We calculate the density of MgZnSeS (P3m1) with PBE in Quantum ESPRESSO 7.5 at several values of the biaxial strain in the (0001) plane, and stop when it reaches 3.479 g/cm³ within 0.007 g/cm³. At present the workflow accepts just the settings 0, +1, +2 and +3 %.

At 0 %, the first calculation yields 3.574 g/cm³.

The result so far is too high. Since stretching a crystal usually lowers its density, the search moves to +1 %, which gives 3.528 g/cm³.

A straight line through the last two runs reaches the target at about +2.1 %. The nearest available setting is +2 %, and it gives 3.482 g/cm³.

This falls within the tolerance, which completes the search in three runs.